Here we search for the strain along [100] under uniaxial stress that gives Pb2O3 (Cmcm) a volume per atom of 15.052 Å³, with a tolerance of 0.020 Å³, by running PBEsol calculations in VASP 6.6.1. Runs are available at -2, -1, 0, +1 and +2 % and at no other settings.

We start at 0 % and get 15.146 Å³. The value so far is too high. We know that stretching a crystal usually gives it more volume, so the next setting to try is -1 %. It gives 15.064 Å³. This lies within the tolerance, so we are done.